Suppose we want the density of ZrHfS4 (P-3m1) to be 4.590 g/cm³, give or take 0.020 g/cm³. What biaxial strain in the (0001) plane is needed? Calculations with r2SCAN+rVV10, using VASP 6.6.1, will tell us. You cannot pick any setting you like, though. A run can be carried out at 0, +1.5, +3 and +4.5 % only.

Starting at 0 %, we obtain 4.889 g/cm³. At the moment the value is too high. It helps to recall that stretching a crystal usually lowers its density. Following this, we choose +3 %, and the result is 4.678 g/cm³.

A straight line through the last two runs reaches the target at about +4.3 %. The nearest setting available is +4.5 %, which gives 4.583 g/cm³. That falls within the tolerance, and the search is complete.

The table below lists every run described above, in the order in which they were carried out.

\begin{tabular}{lr}
\hline
strain (\%) & density (g/cm³) \\
\hline
0 & 4.889 \\
3 & 4.678 \\
4.5 & 4.583 \\
\hline
\end{tabular}